Target: an elastic constant C11 of 225.18 GPa, within 20.00 GPa. Candidates: 12 crystals of space group P-3m1. Method: MACE-MPA-0 in MACE, one candidate per run. Values of mean nearest-neighbour distance for each candidate, from earlier calculations, are listed below.

```
candidate   mean nearest-neighbour distance (Å)
Ba3Ru2SnO9                               2.2170
NiCu2Ag                                  2.5519
TaVC                                     2.1145
Ge3Se2S                                  2.7812
TaNb2Ru9                                 2.7683
Ga3Ag2                                   2.6869
TiNb2MoN4                                2.1766
Zn3Te2Se                                 2.7840
Cs2SiPbO4                                2.4535
Nb2CrCN2                                 2.1404
HfMo2CN2                                 2.1735
Ti2MoN3                                  2.1145
```

For crystals of space group P-3m1, earlier results indicate that a larger mean nearest-neighbour distance mostly goes with a lower elastic constant C11. The next candidate is chosen on this basis. First run: TaVC, with an elastic constant C11 of 460.21 GPa. Above target. Next is Cs2SiPbO4, with a larger mean nearest-neighbour distance (2.4535 Å). Result: 62.24 GPa. Since the value is below the target, TiNb2MoN4 is chosen next for its smaller mean nearest-neighbour distance of 2.1766 Å. It yields 565.76 GPa. The result exceeds the target. The next candidate has a larger mean nearest-neighbour distance: Ba3Ru2SnO9 (2.2170 Å), which gives 227.86 GPa. With this result the target of 225.18 GPa is met. This is the crystal sought.